Among 10 crystals that contain hafnium, a crystal is sought whose formation energy equals −3.432 eV/atom, within 0.100 eV/atom. Each candidate is calculated in turn with r2SCAN in VASP.

For each candidate, the volume per atom is known from earlier calculations and is given here.

| candidate | volume per atom (Å³) |
|---|---|
| HfTi3O8 (Pmmm) | 10.960 |
| ZrHf2GeO8 (P2) | 13.082 |
| Hf3Si3As8 (C2) | 22.289 |
| Zr3Hf3AlSn (R3) | 21.421 |
| ZrHfAl4C5 (R3m) | 11.883 |
| Ca2HfO4 (Pbam) | 13.111 |
| Zr3Hf3N4O6 (Cm) | 14.043 |
| HfTi2V2Si3 (Pmmm) | 14.770 |
| Hf8Al4CN3 (P-3m1) | 15.768 |
| HfGaAu (half-Heusler) | 19.983 |

Earlier results for crystals that contain hafnium show that those with a larger volume per atom mostly have a higher formation energy, and this guides the choice.

For the first candidate, ZrHfAl4C5, the formation energy comes out as −0.589 eV/atom.

This is too high, so a crystal with a smaller volume per atom comes next: HfTi3O8, whose volume per atom is 10.960 Å³. It gives −3.462 eV/atom.

The result matches the target of −3.432 eV/atom within the tolerance, so this is the crystal that was looked for.